This search looks for the pressure at which the density of TaNbN2 (C2/m) equals 11.194 g/cm³ within 0.020 g/cm³. Each run is a MACE-MPA-0 calculation in MACE. Runs are possible at 0, 1.5, 3 and 6 GPa, and at no settings outside this list.

At 0 GPa, the first calculation yields 11.028 g/cm³. So far the result has been too low. Pressure raises the density, which is why I chose 3 GPa for the next run. The result was 11.198 g/cm³. The search is complete after two runs, as the result falls within the tolerance. An interpolation between the runs puts the exact value of 11.194 g/cm³ at about 2.93 GPa.